## Value of share of O replaced by S giving a required volume per atom for Sr2CuO3 (Immm)

Sought: the share of O replaced by S at which Sr2CuO3 (Immm) has a volume per atom of 20.542 Å³, within 0.500 Å³. Calculated with MACE-MPA-0 in MACE. The available settings are limited to 0, 33.3, 66.7 and 100 %.

At 0 % the result is 14.944 Å³. Run one, at the limit of the range, gave too low a value, which leaves the settings on one side. Of these, 33.3 % is next and yields 18.395 Å³.

A straight line through the last two runs reaches the target at about 54 %. The nearest available setting, 66.7 %, gives 20.674 Å³. That is close enough to the target, so the search stops here.

Each run described above appears in the following table, in chronological order.

| share replaced (%) | volume per atom (Å³) |
|---|---|
| 0 | 14.944 |
| 33.3 | 18.395 |
| 66.7 | 20.674 |